A wanted minimum optical phonon frequency among crystals that contain mercury

Task: among 12 crystals that contain mercury, find one with a minimum optical phonon frequency of 55 cm⁻¹, within 3 cm⁻¹. The minimum optical phonon frequency is calculated one candidate at a time with PET-OMat-S in UPET. Earlier calculations give the bulk modulus of each candidate:

| candidate | bulk modulus (GPa) |
|---|---|
| GaHgRe2 (P4/mmm) | 42.1 |
| LiHgAs (half-Heusler) | 45.8 |
| GaNi5Hg4 (P4/m) | 117.6 |
| Cd2Hg2Te2SeS (Pmm2) | 39.3 |
| MnAl4HgSe8 (F-43m) | 63.5 |
| HgCdSe2 (R3m) | 42.6 |
| TiCo2Hg (Heusler) | 154.8 |
| MgCd3HgS5 (R3m) | 52.9 |
| Cd2Hg2TeS3 (P3m1) | 44.5 |
| Mg2Hg4Te3S3 (P3m1) | 39.2 |
| Cd3HgSe2S2 (Pmm2) | 47.6 |
| Cu2HgSiSe4 (I-4) | 57.3 |

For crystals that contain mercury, a higher bulk modulus has mostly come with a higher minimum optical phonon frequency in earlier results, and the choice uses this. Starting with Cu2HgSiSe4 gives 40 cm⁻¹. Too low. A crystal with a higher bulk modulus comes next: MnAl4HgSe8, at 63.5 GPa. It gives 55 cm⁻¹. This is the crystal that was looked for.